Films that contain aluminium: finding a crystal by its electron affinity

Which of these 9 films that contain aluminium reaches an electron affinity of 2.806 eV? A miss of up to 0.050 eV is allowed. We compute the electron affinity of one candidate after another, using HSE06+D3(BJ) in VASP 6.6.1. The calculations used structures already relaxed with a different method, PBEsol. Earlier calculations give the band gap of each candidate. They are listed below.

| candidate | crystal structure | film | band gap (eV) |
|---|---|---|---|
| Al2PN(11-20) | P3m1 | 5.2 Å | 2.305 |
| Al4GaSb5(100) | Imm2 | 8.7 Å | 1.271 |
| AlB3As2P2(010) | Cm | 6.8 Å | 1.046 |
| Na3AlP2(001) | Ibam | 6.7 Å | 1.620 |
| AlN(10-10) | wurtzite | 5.4 Å | 3.729 |
| AlSb(110) | zinc blende | 8.7 Å | 1.324 |
| AlGaSbP(11-20) | P3m1 | 8.2 Å | 1.845 |
| Al4C3(11-20) | R-3m | 5.0 Å | 0.893 |
| Al5As4P(100) | Imm2 | 8.0 Å | 1.883 |

Earlier work on films that contain aluminium helps here. In those crystals, the electron affinity mostly falls as the band gap rises. So we pick candidates accordingly.

The first candidate is Al2PN(11-20). Its electron affinity comes out at 3.570 eV. The result is above the target. We move to AlN(10-10), with a larger band gap of 3.729 eV. Its result is 2.787 eV. That is the crystal we wanted. It took two runs.